The question addressed here is at which pressure the mean nearest-neighbour distance of Cs2TlAuI6 (P4/mmm) reaches 3.010 Å, within 0.008 Å, and calculations with UPET 0.3.1 at the PET-OMAD-S level are used to answer it. Calculations are available only at 0, 2, 4 and 8 GPa, so the answer has to be drawn from these settings.

Starting at 0 GPa, one obtains 3.113 Å.

The result so far was too high, and since pressure usually brings the atoms closer together, the next run used 2 GPa, which gave 3.054 Å.

A linear estimate based on the two latest runs gives roughly 3.5 GPa, and the calculation at the closest available setting, 4 GPa, returns 3.010 Å.

This value is within the tolerance of the target, so no further runs were needed, and the search was complete after three runs.